## Which of the crystals of four elements has the required band gap

Which of 11 crystals of four elements has a band gap of 5.5 eV, within 0.2 eV? To answer this, we calculate the band gap of one candidate after another with HSE06@PBE in GPAW 26.7.0. The structures on which these results rest had been relaxed with r2SCAN beforehand. Each candidate's mean atomic mass is known already, and the table below lists it.

| candidate | mean atomic mass (u) |
|---|---|
| Al2GaSb2As (Imm2) | 74 |
| CaMg2CdS4 (Cm) | 41 |
| MgSiAs2O8 (Amm2) | 28 |
| Rb2Au2I5Cl (Cm) | 123 |
| Ba2NbAlO6 (P4/mmm) | 49 |
| K2TeOF4 (Cmcm) | 37 |
| RbKSr2Cl6 (Cmmm) | 51 |
| LaYH6O6 (P-6) | 24 |
| Zr3Si6Ge3N16 (P1) | 32 |
| Mg3Zn3TeS5 (P3m1) | 46 |
| Mg3Zn2Cd4Se9 (Cm) | 76 |

Earlier results for crystals of four elements show that those with a higher mean atomic mass mostly have a smaller band gap. This guides the choice of the next candidate.

The first candidate is MgSiAs2O8. Its band gap comes out as 4.2 eV. The result falls short of the target. We therefore turn to LaYH6O6, whose mean atomic mass is lower at 24 u, and obtain 5.5 eV. This meets the requirement, and the search is complete after two runs.